We look for the share of Si replaced by In that gives SiS2 (P2_1/c) a maximum gap near the Fermi level of 2.373 eV, to within 0.020 eV. Each run is an rVV10 calculation in the unnamed plane-wave code. Each run must use one of the listed settings. These are 0, 6.25, 12.5 and 25 %.

First try: 0 %. This gives 2.899 eV. At the end of the range, the first run gave a value that is too high. That leaves settings on one side only. Next is 6.25 %, which gives 2.795 eV. Next comes a linear estimate. The last two runs point to about 31.6 %. At 25 %, the closest setting, the result is 2.298 eV. One side of the target is at 6.25 %, the other at 25 %. The run at 12.5 %, between them, gives 2.414 eV. Between 12.5 % and 25 % lies the target, 2.373 eV. These two settings are neighbours. Yet neither result is within the tolerance. The nearer one is 12.5 %, giving 2.414 eV. Drawing a straight line between them, the target is reached at about 16.9 %.